## Screening crystals of space group Amm2 by effective electron mass

Goal: an effective electron mass of 0.98 mₑ, within 0.05 mₑ, among 14 crystals of space group Amm2. The effective electron mass comes from LDA calculations in VASP, one candidate at a time. The minimum direct gap of each candidate is known from earlier calculations and is listed below.

| candidate | minimum direct gap (eV) |
|---|---|
| Sr2LaNbO6 | 1.804 |
| Zn4TeSe2S | 0.562 |
| GeSnO3 | 2.834 |
| BaSrZr2O6 | 3.458 |
| CsNa5S6 | 1.397 |
| BaSrHf2O6 | 3.782 |
| KTi2AlO6 | 3.151 |
| RbNa5S6 | 1.581 |
| KNa5S6 | 1.649 |
| Sr2ZrHfO6 | 3.765 |
| ScVPb2O6 | 2.047 |
| Sr3ZrHfTiO9 | 2.860 |
| BaHf2PbO6 | 3.891 |
| Mg4TeSe2S | 1.629 |

For crystals of space group Amm2, those whose minimum direct gap is larger have mostly had an effective electron mass that is larger as well, according to earlier results. That guides which candidate comes next.

1. The calculation for CsNa5S6, the first candidate, gives 0.35 mₑ.
2. That is too low, so the next candidate should have a larger minimum direct gap: Sr3ZrHfTiO9, with 2.860 eV. It gives 0.64 mₑ.
3. Below target. The next choice is BaSrZr2O6, with a larger minimum direct gap of 3.458 eV, giving 0.53 mₑ.
4. BaSrZr2O6 does not follow the rule of thumb: its result moved away from the target. So minimum direct gap is not the whole story. The search goes on. Since the value is too low, a larger minimum direct gap is needed. BaSrHf2O6 has 3.782 eV and gives 0.45 mₑ.
5. Against the tendency, BaSrHf2O6 moved the value away from the target. Minimum direct gap is clearly not all that counts. I continue. Since the value is too low, a larger minimum direct gap is needed. BaHf2PbO6 has 3.891 eV and gives 0.96 mₑ.

The target is met by BaHf2PbO6, with 0.96 mₑ, after five runs in all.